Target: a band gap of 0.33 eV for GaSb (zinc blende), within 0.01 eV. Variable: uniaxial strain along z. Method: r2SCAN in the unnamed plane-wave code. Runs can be made only at 0, +0.5, +1, +1.5, +2, +2.5 and +3 %. Settings in between cannot be run.

The first run is at 0 %. It gives 0.41 eV. The first run used a setting at one end of the range. Its result was too high. Only settings on one side remain. The next run uses +0.5 % and gives 0.36 eV. By a linear estimate the target lies near +0.80 %. The nearest setting available is +1 %. Result: 0.32 eV. The result is close enough to the target 0.33 eV. No further run is needed.